At which pressure does the Grüneisen parameter of MgAgSb (half-Heusler) reach 1.663, within 0.009? PBEsol calculations in VASP answer this. Calculations are available only at 0, 1.5, 3 and 6 GPa.

A first calculation at 0 GPa returns 1.844. The opening run, at an extreme setting, gave too high a value. That leaves settings on a single side. Next is 1.5 GPa, with a result of 1.788. A straight line through the last two runs reaches the target at about 4.8 GPa. The nearest available setting, 6 GPa, gives 1.667. This matches the target within the tolerance. The search ends here, after three runs.